The biaxial strain in the (0001) plane needed for a target strain normal to the plane in TaSe2 (CdI2 type)

The question for this entry: at which biaxial strain in the (0001) plane does the strain normal to the plane of TaSe2 (CdI2 type) reach -1.159 %, within 0.100 %? We answer it with rev-vdW-DF2 calculations in VASP. Calculations can be done at -2, -1, +1 and +2 %, and at no other setting.

Our first setting is +1 %. It gives -0.618 %.

The current result is too high. It helps to recall that a crystal that is stretched in a plane usually gets thinner across it. Following that, we moved to +2 %, with a result of -1.180 %. That is close enough to -1.159 % to count, so the search ends after two runs.